Which of the crystals that contain germanium has the minimum direct gap I want?

Among 12 crystals that contain germanium, I looked for a minimum direct gap of 4.514 eV to within 0.200 eV, calculating one candidate at a time with HSE06@PBE in GPAW 26.7.0. The geometries were relaxed beforehand, using r2SCAN. The mean atomic mass is already known for all candidates, as listed here:

```
candidate   structure  mean atomic mass (u)
La2MgGeO6      P4/mmm                  47.1
ZrSiGeO6           P2                  32.0
Si5Ge           P-3m1                  35.5
SiGe             Imm2                  50.4
CdGeP2          I-42d                  61.7
Cd3SiGe2N6       C2/m                  49.6
Si2Ge3Sn         Imm2                  65.5
GeSnTeS           R3m                  87.8
ZrGeO4         I4_1/a                  38.0
Si3Ge5           Pmm2                  55.9
Ge4Te2SeS        C2/m                  82.1
SiGe3Sn2N8         Pm                  42.5
```

To pick the next candidate, I leaned on a pattern seen in earlier results for crystals that contain germanium: where the mean atomic mass is higher, the minimum direct gap is mostly smaller.

The first candidate is Si2Ge3Sn, and its minimum direct gap comes out as 1.164 eV.

The result is below the target, so I picked ZrGeO4, whose mean atomic mass is lower at 38.0 u. It gives 6.130 eV.

Drawing a straight line through the last two results, I expect the target near a mean atomic mass of 46.9 u. The closest candidate left is La2MgGeO6, at 47.1 u, which gives 4.870 eV.

A linear estimate points to a mean atomic mass of roughly 49.7 u. Among the remaining crystals, Cd3SiGe2N6 is closest at 49.6 u, and its result is 2.352 eV.

The window I ended up with runs from 47.1 u to 49.6 u. That is where the mean atomic mass of the crystal I wanted ought to fall, given the rule I followed and the numbers from four runs. But none of the candidates I had yet to try has a mean atomic mass inside it. The closest was La2MgGeO6, at 4.870 eV.